# Which of the crystals of space group Pm-3m has the wanted density

Which of these 10 crystals of space group Pm-3m reaches a density of 3.5 g/cm³? A miss of up to 0.1 g/cm³ is allowed. We compute the density of one candidate after another, using r2SCAN+D3(BJ) in GPAW.

The table below gives the known mean atomic mass of each candidate.

| candidate | mean atomic mass (u) |
|---|---|
| Na4HF3 | 18.75 |
| LaB6 | 29.11 |
| Na3AgBr4 | 62.06 |
| Na4H3F | 14.25 |
| SrB6 | 21.78 |
| Ba3MgO | 90.46 |
| KNa3H4 | 14.01 |
| As | 74.92 |
| Si | 28.09 |
| Sr3MgO | 60.63 |

In crystals of space group Pm-3m, mean atomic mass and density mostly move together. Those with a higher mean atomic mass tend to have a higher density. We choose with this in mind.

Start with As. The calculated density is 6.4 g/cm³.

The result is above the target. We move to Na4HF3, with a lower mean atomic mass of 18.75 u. Its result is 2.5 g/cm³.

A straight line through the last two results puts the target at a mean atomic mass of about 33.15 u. Of the candidates left, LaB6 comes nearest, at 29.11 u, and it gave 4.8 g/cm³.

Drawing a straight line through the last two results suggests a mean atomic mass of about 23.25 u. Next is SrB6, which comes nearest with 21.78 u. It returns 3.5 g/cm³.

This crystal meets the target of 3.5 g/cm³. The search is complete.